**Lattice parameter c of NbVWS8 (Cm) as a function of pressure: locating a target value**

The question addressed here is which pressure gives NbVWS8 (Cm) a lattice parameter c of 5.591 Å, to within 0.030 Å. Runs are carried out with rev-vdW-DF2 in VASP 6.6.1. Runs may be carried out at 0, 1, 2 and 3 GPa, and at no other settings.

A first calculation at 0 GPa returns 5.842 Å. It is known that pressure usually shortens the lattice parameters. With the present value too high, the search therefore moves to 2 GPa, which returns 5.513 Å. With the results at 0 GPa and 2 GPa on either side of the target, 1 GPa is chosen as a point in between, giving 5.642 Å. No setting meets the tolerance. The target of 5.591 Å lies between the results for the neighbouring settings 1 GPa and 2 GPa, but neither is close enough. The nearer is 1 GPa, at 5.642 Å. A straight line between the two results reaches the target at about 1.4 GPa.